The question is which biaxial strain in the (001) plane brings the maximum zone-centre phonon frequency without LO shift of Cr3GaN (Pm-3m) to 698.64 cm⁻¹, within 7.00 cm⁻¹. Calculations with PBE in VASP answer it. The set of possible settings is limited to -3.6, -2.4, -1.2 and 0 %.

The first run, at 0 %, gives 647.27 cm⁻¹.
The first setting lay at the edge of the range. The resulting value was too low. The search could only continue in one direction. It continued with -1.2 %. The value there is 694.12 cm⁻¹.
This meets the target of 698.64 cm⁻¹ within the tolerance. The search stops after two runs.